This memo records a search for the strain along [001] under uniaxial stress at which ZrHf3O8 (P-42m) reaches a band gap of 4.362 eV, give or take 0.010 eV. All runs use PBE in CP2K. Only the following settings can be run: -2, -1, 0, +1 and +2 %.

A first calculation at 0 % yields 4.458 eV. This is above the target, but one run alone does not show the trend. The second run, at -1 %, gives 4.362 eV. This value is acceptable, and I stopped the search.